The target is a Debye temperature of 412 K, within 9 K, among 12 crystals that contain cerium. Calculations with PBEsol in the unnamed code were done for one candidate at a time. The table below lists the volume per atom of each candidate, taken from earlier calculations.

| candidate | volume per atom (Å³) |
|---|---|
| LaCe2O3 (P-3m1) | 15.4 |
| Ce3ZrO8 (P4/mmm) | 12.5 |
| Ce2ZrS6 (P-3m1) | 21.5 |
| RbCeSeO (Pmm2) | 30.5 |
| CeNiAs (P6_3/mmc) | 18.5 |
| Ce2YO3 (P-3m1) | 14.4 |
| Ce3ZrO8 (C2/m) | 12.5 |
| Ce3HfO8 (C2/m) | 12.5 |
| Ce2GdO3 (P-3m1) | 14.6 |
| Ce3SnO8 (C2/m) | 12.7 |
| CeZr3O8 (Pm-3m) | 11.4 |
| Ce3TiO8 (C2/m) | 12.1 |

Among crystals that contain cerium, previous results show that the Debye temperature is mostly lower where the volume per atom is larger, so the choice was guided by the volume per atom. The calculation for Ce3ZrO8 (C2/m), the first candidate, gives 496 K. Since the result is too high, I moved to LaCe2O3, whose volume per atom is larger at 15.4 Å³, and this gives 419 K. This is within the tolerance, so this crystal is the one that was being looked for.